## GeSe2 (I-42d): which pressure gave the density we were after

What we set out to find was the pressure that brought the density of GeSe2 (I-42d) to 5.12 g/cm³ within 0.07 g/cm³, using HSE06 calculations in the unnamed plane-wave code. Only the settings 0, 2, 4, 6 and 8 GPa are admissible for the calculations.

We started at 6 GPa and got 5.52 g/cm³. At this point the value was too high. We knew that pressure raises the density, so we moved to 2 GPa, which gave 4.91 g/cm³. The linear estimate from the last two runs put the target at about 3.4 GPa, so we went to 4 GPa, the nearest available setting. That gave 5.26 g/cm³. We ran out of settings without a match. The neighbouring settings 2 GPa and 4 GPa bracketed 5.12 g/cm³, yet both results missed the tolerance. Of the two, 4 GPa came closest, at 5.26 g/cm³. Drawing a straight line between them put the target at roughly 3.2 GPa.